Reaching a set mean nearest-neighbour distance in Ru2Mo2P3C (P3m1) by varying the biaxial strain in the (0001) plane

The question is which biaxial strain in the (0001) plane gives Ru2Mo2P3C (P3m1) a mean nearest-neighbour distance of 2.361 Å, to within 0.001 Å. I answered it with PBE calculations in VASP. Runs are only available at 0, +0.75, +1.5 and +2.25 %.

The first run, at +1.5 %, gives 2.355 Å.

Stretching a crystal usually moves its atoms apart. With the current value too low, that points to +2.25 %, and the run there gives 2.361 Å. Close enough to 2.361 Å, so that ends the search after two runs.